# Matching the lattice parameter a of SrScCu10 (P6/mmm) to a target value through the pressure

Calculations with PBE in GPAW are used to find the pressure at which SrScCu10 (P6/mmm) has a lattice parameter a of 4.95 Å, to within 0.01 Å. Calculations are available for 0, 4, 8 and 16 GPa only.

Starting at 0 GPa, a value of 5.08 Å is obtained. So far the value is too high. 8 GPa is tried next, since pressure usually shortens the lattice parameters. It gives 4.95 Å. This is within the tolerance, and the search is ended.